The effective electron mass of crystals of two elements and the search for a target value

We look among 14 crystals of two elements for one with an effective electron mass of 0.402 mₑ, within 0.010 mₑ. The effective electron mass is calculated with LDA in FLEUR, one candidate after another. Before these calculations, the structures were relaxed with a different method, PBEsol. We begin from the band gap of the candidates, taken from earlier calculations and given in the table that follows.

\begin{tabular}{lrr}
\hline
candidate & structure & band gap (eV) \\
\hline
Mg2C & antifluorite & 0.76 \\
Al2O3 & R-3 & 5.82 \\
GaP & zinc blende & 1.43 \\
HfO2 & I4\_1/amd & 4.28 \\
BaCl2 & fluorite & 5.27 \\
LiCl & rock salt & 6.22 \\
ZrO2 & P4\_2/nmc & 3.94 \\
ZnS & P6\_3mc & 2.00 \\
BaSe & rock salt & 1.79 \\
Li3P & P6\_3/mmc & 0.59 \\
RbH & rock salt & 2.49 \\
BAs & wurtzite & 1.07 \\
PbCl2 & fluorite & 3.12 \\
GeC & R-3m & 0.47 \\
\hline
\end{tabular}

The search is guided by a trend seen in earlier results for crystals of two elements, namely that those with a larger band gap mostly also have a larger effective electron mass.

The first candidate is Li3P. Its effective electron mass is 0.286 mₑ.

The result lies below the target, and we therefore turn to a crystal with a larger band gap: ZnS, whose band gap is 2.00 eV. It gives 0.162 mₑ.

For ZnS the value has moved the wrong way, although the band gap suggested otherwise. This is a reminder that the band gap is only a rough guide, and the search continues. To raise the value, the next candidate is BaCl2, with a larger band gap, namely 5.27 eV. Its result is 0.382 mₑ.

A linear estimate based on the last two points places the target at a band gap of roughly 5.57 eV. We therefore calculate Al2O3, whose band gap of 5.82 eV is closest, and obtain 0.396 mₑ.

This crystal therefore meets the target of 0.402 mₑ within the tolerance, and the search ends after four runs.